## Finding a crystal with a given electron affinity among films that contain sulfur

The question here is which of 11 films that contain sulfur has an electron affinity of 4.801 eV, to within 0.090 eV. We calculate the electron affinity for one candidate at a time with PBE in SIESTA. The crystal structures were relaxed beforehand with r2SCAN.

Earlier calculations provide the band gap for every candidate, shown here.

```
candidate        crystal structure    film  band gap (eV)
CuSbS2(100)                   Pnma  15.0 Å           0.25
Zn2SeS(11-20)                 P3m1   5.8 Å           2.94
BiS2(001)                     C2/m  22.0 Å           1.19
Cd2HgSeS2(010)                  Cm   4.1 Å           2.03
BaTeS2(100)                P-42_1m  14.4 Å           1.21
BaSnS2(010)                 P2_1/c   6.2 Å           2.14
Cs2S3(100)                  Cmc2_1  15.1 Å           1.51
NaLuS2(11-20)                 R-3m   7.7 Å           2.51
KYS2(11-20)                   R-3m   8.1 Å           2.47
ZnCdSeS(11-20)                 R3m   6.0 Å           2.07
Zn5TeSe2S2(100)               Imm2   6.0 Å           1.82
```

Among films that contain sulfur, a larger band gap has mostly gone with a smaller electron affinity in earlier results. We use this to choose the next candidate. A first calculation, for Zn2SeS(11-20), yields an electron affinity of 2.983 eV. The result is too low. Choosing a smaller band gap, we take Cs2S3(100), whose band gap is 1.51 eV, and get 2.326 eV. With Cs2S3(100), the result moves further from the target rather than closer, so the band gap alone cannot guide the search. We keep going. Since the value is too low, a crystal with a smaller band gap comes next. That is CuSbS2(100), at 0.25 eV, and it yields 4.820 eV. With 4.820 eV, CuSbS2(100) meets the target of 4.801 eV, after three runs in total.